# Which of the crystals of space group P4/mmm reaches the wanted effective hole mass

The aim is to find, among 9 crystals of space group P4/mmm, a crystal whose effective hole mass is 0.448 mₑ to within 0.020 mₑ. The effective hole mass was computed with PBE in FLEUR, one candidate at a time. The crystal structures used here had been relaxed beforehand with r2SCAN. For each candidate, the minimum direct gap is already known from earlier calculations, as listed below.

| candidate | minimum direct gap (eV) |
|---|---|
| ScAl2GaN4 | 0.81 |
| YScAl2N4 | 0.44 |
| CsRbH2 | 2.15 |
| RbLiH2 | 1.97 |
| TiSnPb2O6 | 1.86 |
| RbKH2 | 2.84 |
| ZrTiPb2O6 | 1.69 |
| HfTiPb2O6 | 1.69 |
| HfSnSO2 | 0.73 |

In earlier results for crystals of space group P4/mmm, the minimum direct gap and the effective hole mass mostly rise together, so that a larger minimum direct gap goes with a larger effective hole mass. We use this to pick candidates.

Starting with RbKH2, we obtain an effective hole mass of 0.949 mₑ.

This is above the target, so we turned to ZrTiPb2O6, whose minimum direct gap of 1.69 eV is smaller. Its result is 0.454 mₑ.

That matches the target of 0.448 mₑ, so this is the crystal sought, found after two runs.